This search targets a volume per atom of 12.218 Å³, within 0.020 Å³, for HfTi3O8 (Cm), varying the biaxial strain in the (001) plane. All runs use PBEsol in VASP. Runs can be performed at -2, -1, 0, +1 and +2 %, and at no other setting.

A first calculation at −2 % gives 11.750 Å³. It is known that stretching a crystal usually gives it more volume. As the value was too low, the search moved to −1 %, and the result was 11.855 Å³.

Linear estimation from the last two runs places the target near +2.5 %. The closest available setting, +2 %, gives 12.226 Å³. This meets the target within the tolerance. In total, three runs were needed.